The task is to find, among 12 crystals that contain germanium, a crystal with a minimum direct gap of 1.473 eV, to within 0.090 eV. Each candidate is calculated separately with PBEsol in GPAW.

Earlier calculations give the volume per atom for every candidate. These values are collected in the following table.

| candidate | structure | volume per atom (Å³) |
|---|---|---|
| Ge2N2O | Imm2 | 13.921 |
| Si3Ge | Cmcm | 20.764 |
| Ge2SiN4 | I-42d | 10.827 |
| Si3Ge | Pmn2_1 | 20.767 |
| Ge2SeS | Pmc2_1 | 20.669 |
| ZrGe2N4 | R3m | 11.303 |
| ZnCu2GeSe2S2 | Pmn2_1 | 19.821 |
| Pt2GeCO2 | Pc | 12.579 |
| GeB12C2 | Cm | 8.018 |
| ZnAl2GeN4 | Pm | 10.994 |
| SiGe | R3 | 21.414 |
| Mg2Ge2N3Cl3 | R3 | 15.130 |

Within crystals that contain germanium, earlier results show that the minimum direct gap is mostly smaller when the volume per atom is larger. Candidates are chosen with this in mind.

First we calculate Pt2GeCO2: the minimum direct gap is 0.654 eV.

This is too low, so the next candidate has a smaller volume per atom: GeB12C2, with 8.018 Å³. It gives 2.246 eV.

The last two results, joined by a straight line, point to a volume per atom near 10.233 Å³. Running Ge2SiN4, whose volume per atom of 10.827 Å³ is the nearest among those left, gives 2.552 eV.

Ge2SiN4 does not follow the rule of thumb: its result lies further from the target. Other factors besides the volume per atom matter, so we continue. Since the value is above the target, the next choice is ZrGe2N4, whose volume per atom is larger at 11.303 Å³. The result is 0.954 eV.

We need a higher value and therefore a smaller volume per atom. The next candidate, ZnAl2GeN4 (10.994 Å³), yields 1.467 eV.

This crystal is the one that was looked for, and the search ends.